The question is at which strain along the line at right angles to a shortest lattice vector under uniaxial stress the film height of Ta2PdSe6 (single layer) comes to 3.93 Å, within 0.01 Å. The runs use PBEsol in VASP. The available settings are -1.6, -0.8, 0, +0.8 and +1.6 %. No other setting can be run.

First run at 0 %. Result: 3.91 Å.

This is too low. The direction is not yet known, so a second run is made at -0.8 %. It gives 3.93 Å.

The run at -0.8 % gives 3.93 Å. This meets the target of 3.93 Å. Total: two runs.